The search covers 8 point defects in crystals that contain gallium and looks for a change in volume per atom of -1.360 % within 0.200 %. Each candidate is calculated in turn with PBE+D3(BJ) in Quantum ESPRESSO. The following distances to the site's neighbours come from earlier calculations on the candidates.

\begin{tabular}{lrrr}
\hline
candidate & crystal structure & defect & mean distance to neighbours (Å) \\
\hline
GaInTeSe & R3m & 25\% Br & 2.789 \\
GaInS2 & P-6m2 & Cd-doped, cell of 32 atoms & 2.576 \\
Ga3InSe3S & P3m1 & I-doped, cell of 32 atoms & 2.783 \\
GaTlTeSe & P-6m2 & Sn-doped, cell of 32 atoms & 2.810 \\
Ga3In3As5P & P3m1 & 20\% C & 2.260 \\
GaInSeS & P3m1 & 12.5\% Sb & 2.605 \\
GaBPN & P-6m2 & S-doped, cell of 36 atoms & 2.232 \\
GaInSe2 & P-6m2 & Pb-doped, cell of 32 atoms & 2.834 \\
\hline
\end{tabular}

The choice is guided by earlier results for point defects in crystals that contain gallium: a larger distance to the site's neighbours there mostly comes with a larger change in volume per atom. Pb-doped GaInSe2 comes first and gives 1.135 %. Too high. A candidate with a smaller distance to the site's neighbours is next, GaInSeS with 12.5% Sb (2.605 Å), which gives 2.366 %. GaInSeS with 12.5% Sb runs against the heuristic: its result lies further from the target. Other factors than distance to the site's neighbours matter, so the search continues. Since the value is too high, the next candidate is Ga3In3As5P with 20% C, whose distance to the site's neighbours is smaller (2.260 Å). Result: -8.474 %. This is too low, so the next candidate has a larger distance to the site's neighbours: Cd-doped GaInS2, with 2.576 Å. It gives -1.247 %. This crystal is the match, found after four runs.